**Matching a target maximum zone-centre phonon frequency without LO shift among crystals that contain nitrogen**

Question: which of 9 crystals that contain nitrogen reaches a maximum zone-centre phonon frequency without LO shift of 599.00 cm⁻¹, within 9.00 cm⁻¹? Candidates are taken one by one and calculated with PW91 in SIESTA 5.4.2.

Here are the mean nearest-neighbour distances of all candidates, taken from earlier calculations.

```
candidate         mean nearest-neighbour distance (Å)
ScInN2 (P4/mmm)                                 2.308
YSc2N3 (P-3m1)                                  2.310
YAlN2 (R-3m)                                    2.226
GaInAsN (R3m)                                   2.291
CdSiSbN (P3m1)                                  2.100
ZrN (NiAs type)                                 2.305
NbMoN2 (P-6m2)                                  2.193
Sc3InN4 (P4/mmm)                                2.243
ZnGeN2 (R3m)                                    1.906
```

In previous results for crystals that contain nitrogen, the maximum zone-centre phonon frequency without LO shift is mostly lower when the mean nearest-neighbour distance is larger. That trend guides which candidate to try.

For GaInAsN, the first candidate, the result is 463.24 cm⁻¹. That is below the target, so the next candidate has a smaller mean nearest-neighbour distance: CdSiSbN, at 2.100 Å. It gives 827.41 cm⁻¹. Through the last two results a straight line suggests a mean nearest-neighbour distance near 2.220 Å. YAlN2, at 2.226 Å, is the nearest of the remaining candidates and gives 611.83 cm⁻¹. The linear estimate from the last two results is a mean nearest-neighbour distance of about 2.233 Å. The closest remaining candidate is Sc3InN4 (2.243 Å). It gives 602.83 cm⁻¹. That matches the target 599.00 cm⁻¹ within the tolerance, and the search ends after four runs.